At which share of Pd replaced by Pt does the lattice parameter c of Cs2Pd3Se4 (Fmmm) reach 14.1328 Å, within 0.0200 Å? We answer this with PBEsol calculations in Quantum ESPRESSO 7.5. Only the settings 0, 33.3, 66.7 and 100 % are available for runs.

Starting at 33.3 %, the result is 13.9999 Å.

The value is too low. With a single point the direction is unclear, so we try 0 %, which gives 14.1260 Å. With this result inside the tolerance, the search is complete.